We sought the biaxial strain in its plane at which the film height of In2PBr (single layer) reaches 9.461 Å within 0.009 Å, using PBEsol calculations in Quantum ESPRESSO 7.5. Calculations are available only at the following settings: -1.2, 0, +1.2 and +2.4 %.

The search started at 0 % with a result of 9.392 Å. The result is too low. Because one run does not reveal the trend, a further calculation at +1.2 % was carried out, giving 9.330 Å.

From a linear estimate based on the last two runs, the target should be reached near -1.3 %. The run at -1.2 %, the nearest available setting, gives 9.456 Å. The result is within the tolerance, so no further runs were required.

For reference, all calculations are collected below in the sequence in which they were carried out.

| strain (%) | height (Å) |
|---|---|
| 0 | 9.392 |
| 1.2 | 9.330 |
| -1.2 | 9.456 |